**Tuning the transverse strain of LaLuO3 (P3m1) by strain along [11-20] under uniaxial stress**

Search for the strain along [11-20] under uniaxial stress that brings the transverse strain of LaLuO3 (P3m1) to −0.375 %, within 0.070 %, using PBEsol calculations in GPAW. Possible settings for the runs: -1.5, -0.75, +0.75 and +1.5 % only.

Starting at −1.5 % gives 0.799 %.

−0.75 % next, because the value is too high and a crystal that is stretched in one direction usually shrinks across it. Result: 0.385 %.

Drawing a straight line through the last two points puts the target near +0.63 %. The closest setting on offer is +0.75 %. Result: −0.341 %.

That meets the target of −0.375 % within tolerance. No further runs needed.